At which pressure does the change in volume per atom of RuPbP2 (R3m) reach -2.949 %, within 0.300 %? Answered by PET-OMat-S calculations in UPET. Choice of setting is restricted to 2, 4, 6 and 8 GPa.

Beginning at 6 GPa: -7.494 %. The value is below target. One run does not show which way to go, so 2 GPa is tried next, giving -2.995 %. This is within tolerance, and the search ends after two runs.